This search looks for the strain along [100] under uniaxial stress that brings the mean nearest-neighbour distance of WBr2O2 (Pmma) to 2.0828 Å within 0.0006 Å. All runs use rev-vdW-DF2 in VASP 6.6.1. For now, the runs are limited to the settings -1, -0.5, 0, +0.5 and +1 %.

The search begins at −1 %, which gives 2.0803 Å. Our value at this stage is too low, and stretching a crystal usually moves its atoms apart. The next setting is therefore −0.5 %, with a result of 2.0831 Å. That is close enough to 2.0828 Å, and the search stops after two runs. Between the runs, an interpolation puts exactly 2.0828 Å at about −0.554 %.